The question was at which biaxial strain in the (001) plane the band gap of TiSiO4 (C2) reached 4.380 eV, within 0.010 eV. I answered it with calculations using MS2 in VASP. I used structures that had been relaxed beforehand with PBEsol. The calculations could only be run at -1, 0, +1 and +2 %.

The starting point was +2 %, and the run there gave 4.129 eV.

The result from the first run, made at an end setting, was too low. Because no setting existed past that end, the search could only continue in one direction, and +1 % gave 4.243 eV.

The last two runs, joined by a straight line, pointed to about −0.2 %. The closest setting I could use was 0 %, and it gave 4.311 eV.

Drawing a straight line through the last two results put the target at roughly −1.0 %, so I ran the closest available setting, −1 %. It gave 4.381 eV.

That matched the target of 4.380 eV within the tolerance, so I stopped.